## Exercise: the biaxial strain in the (001) plane that gives NiPd5Ge3 (Amm2) a chosen density

Problem: for NiPd5Ge3 (Amm2), which biaxial strain in the (001) plane brings the density to 10.569 g/cm³ within 0.008 g/cm³? Each trial is a PBEsol calculation in GPAW 26.7.0. We may compute the crystal at -2.4, -1.6, -0.8 and 0 % and at no other setting.

We begin at 0 % and obtain 10.461 g/cm³.

Because stretching a crystal usually lowers its density, a result that is too low calls for −0.8 % next. It gives 10.518 g/cm³.

The last two runs, joined by a straight line, meet the target at about −1.52 %. At −1.6 %, the nearest setting, the result is 10.574 g/cm³.

This lies within the tolerance, so the search ends after three runs.